### Searching crystals of space group P6_3/mmc for a target density

The question here is which of 10 crystals of space group P6_3/mmc has a density of 8.2 g/cm³, within 0.2 g/cm³, with the density calculated for one candidate at a time at the PBEsol level in the unnamed code. The following table records the mean atomic mass, already known for every candidate.

```
candidate  mean atomic mass (u)
BaRuO3                       57
Ta2GaC                      111
Zr2GaFe3                     70
HfCu3                        92
Al5Rh2                       49
Hf3AlC2                      98
CaIn2                        90
Nb2AlN                       57
AgAuSe                      128
Sn2SN2                       59
```

The choice of candidates was guided by earlier results for crystals of space group P6_3/mmc, in which a higher mean atomic mass is mostly accompanied by a higher density.

Nb2AlN is taken as the first candidate and yields 6.9 g/cm³. Because the last value is too low, Zr2GaFe3 is chosen next for its higher mean atomic mass of 70 u, yielding 8.2 g/cm³. As this result meets the target within the tolerance, this crystal is the one being looked for, and the search was complete after two runs.